At what share of Cl replaced by I does Ag5PS4Cl2 (Amm2) have a lattice parameter c of 6.88 Å, within 0.04 Å? MACE-MPA-0 runs in MACE 0.3.16 are used to find out. The available settings are 0, 25, 50, 75 and 100 %, and nothing in between can be run.

A first calculation at 25 % returns 6.49 Å.

Below target. A second run at 75 % is needed to see the direction, and it gives 6.88 Å. Here the search ends, since the result is within the tolerance.